# Finding the biaxial strain in its plane that gives ZnCl2 (single layer) a chosen band gap

Using GPAW with HSE06@PBE, we search for the biaxial strain in its plane at which ZnCl2 (single layer) reaches a band gap of 6.05 eV, within 0.01 eV. These calculations start from structures that had been relaxed with PBE, not with the method used for the values themselves. Calculations are available only at the following settings: -2, -1, 0, +1 and +2 %.

At 0 %, the first calculation gives 5.92 eV.

The result is too low, but one run says nothing about the direction. A second run at +1 % gives 5.85 eV.

If we draw a straight line through the last two results, it meets the target near -1.9 %. We run at -2 %, the closest setting available, and obtain 6.06 eV.

This lies close enough to the target, and we stop here.